The band gap of Si3SnO8 (C2) as a function of share of Si replaced by Ge

The aim was to find the share of Si replaced by Ge at which the band gap of Si3SnO8 (C2) came to 3.81 eV, within 0.05 eV. The runs used r2SCAN in the unnamed plane-wave code. Only a fixed set of settings was available for the simulations: 0, 33.3, 66.7 and 100 %.

A first calculation at 33.3 % yielded 3.92 eV. The value was above the target, but one run gave no direction, so the next was made at 0 %, giving 4.27 eV.

Moving away from the target prompted a turn to 66.7 %, giving 3.66 eV. The search ended without a match. Between 33.3 % and 66.7 %, adjacent in the list of settings, the result passed through 3.81 eV, but neither run was close enough. The nearer result belonged to 33.3 %, at 3.92 eV. Drawing a straight line between the two suggested the target would be reached at roughly 47 %.